The aim is a mean nearest-neighbour distance of 3.095 Å for Bi2Te3 (R-3m), within 0.001 Å, by changing the biaxial strain in the (0001) plane. Each setting was calculated with LDA, using CP2K 2026.2. Since the calculations can only be done at -1.6, -0.8, 0, +0.8 and +1.6 %, the question really comes down to which of these settings gets closest.

At 0 %, the starting point, the result is 3.087 Å. The current result is too low, and stretching a crystal usually moves its atoms apart. Putting those two together, the next setting to try was +1.6 %. It gave 3.102 Å. A linear estimate from the last two runs suggests +0.85 %. I ran the nearest available setting, +0.8 %, and got 3.095 Å. That is close enough to 3.095 Å, so no further runs were needed.